# In5Sb2As3 (Cm): finding the right share of In replaced by Al for a target lattice parameter c

Looking for the share of In replaced by Al that puts the lattice parameter c of In5Sb2As3 (Cm) at 10.8803 Å to within 0.0300 Å, using PET-MAD-S 1.6 calculations in UPET. The available settings are limited to 0, 20, 60, 80 and 100 %, and the answer must be sought among these.

Run 1 at 80 % gives 10.3360 Å. Below target. A second run at 100 % should show the direction. It gives 10.2023 Å. The last step went the wrong way, so next is 60 %, on the other side. It gives 10.4569 Å. Still not there, though the direction is right. At 0 % we get 10.8790 Å. That matches 10.8803 Å within the tolerance. Search finished.